Task: find the pressure at which KScHf2O6 (Amm2) has a lattice parameter b of 5.651 Å (tolerance 0.006 Å). Method: PET-MAD-S 1.6, in UPET 0.3.1. Given: calculations can be carried out at 0, 2.5, 5, 7.5 and 10 GPa and at no intermediate or further setting.

At 0 GPa, the first run gives 5.664 Å. The value is too high. Given that pressure usually shortens the lattice parameters, the appropriate next setting is 2.5 GPa. The run with 2.5 GPa gives 5.636 Å. No setting meets the target. The neighbouring settings 0 GPa and 2.5 GPa give results on either side of 5.651 Å, but neither lies within the tolerance. The closer is 0 GPa, with 5.664 Å. Linear interpolation between the two results reaches the target at about 1.2 GPa.